Among crystals of space group Pmmm, a crystal with the wanted longitudinal speed of sound

Goal: find, among 16 crystals of space group Pmmm, a crystal whose longitudinal speed of sound is 5.64 km/s give or take 0.10 km/s. Method: MACE-MPA-0, code: MACE 0.3.16, one crystal per run. Each candidate's mean atomic mass is known in advance and given below.

```
candidate    mean atomic mass (u)
Ni2RuMo                      78.6
Ti3NbSi2Ge2                  54.7
ScZrGa2                      68.9
MnFeNiCu                     58.3
Zr2TiNbN4                    47.4
MnNi2Pt                      91.9
ZrHfSiSnO8                   45.4
MnPdPtRu                    114.4
NbCoCuAg                     80.8
Ca3GeSe4                     63.6
ZrHf3N4                      85.3
ZrHfTi2N4                    52.7
FeCoPt2                     126.2
Re3MoO12                     52.9
NbAlCoPt                     93.5
TiCoPtRu                    100.7
```

Earlier results for crystals of space group Pmmm show that those with a higher mean atomic mass mostly have a lower longitudinal speed of sound. We use this to guide the choice among the candidates.

First up is ZrHfSiSnO8, with a result of 7.19 km/s. Too high. The next candidate is NbCoCuAg, with a higher mean atomic mass of 80.8 u, and it gives 4.68 km/s. A straight line through the last two results puts the target at a mean atomic mass of about 67.3 u. Of the candidates left, ScZrGa2 comes nearest (68.9 u), and it gives 5.09 km/s. Fitting a straight line to the last two results gives an estimated mean atomic mass of 52.9 u. Re3MoO12, at 52.9 u, is the best match left. It yields 7.43 km/s. The linear estimate says a mean atomic mass of about 65.1 u. We pick Ca3GeSe4, whose mean atomic mass of 63.6 u is the closest available, and obtain 4.76 km/s. From the two latest results, a straight line gives a mean atomic mass of roughly 60.1 u. Among those left, MnFeNiCu is nearest with 58.3 u, and its result is 5.61 km/s. MnFeNiCu meets the target with 5.61 km/s, after six runs.